Search among films that contain silicon for a prescribed work function

Target: a work function of 4.80 eV within 0.05 eV, among 8 films that contain silicon. Each candidate was calculated individually with PBEsol using GPAW. The table below lists the mean nearest-neighbour distance of each candidate as known from earlier calculations.

\begin{tabular}{lrrr}
\hline
candidate & crystal structure & film & mean nearest-neighbour distance (Å) \\
\hline
ZrBeSi(11-20) & P6\_3/mmc & 3.7 Å & 2.35 \\
ZrTiSi4(110) & F222 & 6.4 Å & 2.50 \\
ZrTi2Si6(100) & – & 7 Å, Zr at the surface & 2.49 \\
Si3Ge2C3(110) & Fmm2 & 11.9 Å & 1.96 \\
NbSiGeC(11-20) & P3m1 & 7.3 Å & 2.10 \\
CoNiSiGe(110) & Pmm2 & 6.7 Å & 2.32 \\
Sr2Ca2SiGe(100) & Pmn2\_1 & 4.9 Å & 2.93 \\
Zr2TiWSi4(100) & – & 7 Å, W at the surface & 2.49 \\
\hline
\end{tabular}

Within films that contain silicon, earlier results link a larger mean nearest-neighbour distance to a smaller work function in most cases. The candidates were chosen on this basis.

1. The calculation for NbSiGeC(11-20), taken first, yields 3.88 eV.
2. Since the value falls short of the target, Si3Ge2C3(110) was taken next because of its smaller mean nearest-neighbour distance of 1.96 Å. The result is 4.82 eV.

This crystal is the one sought, and the search ends after two runs.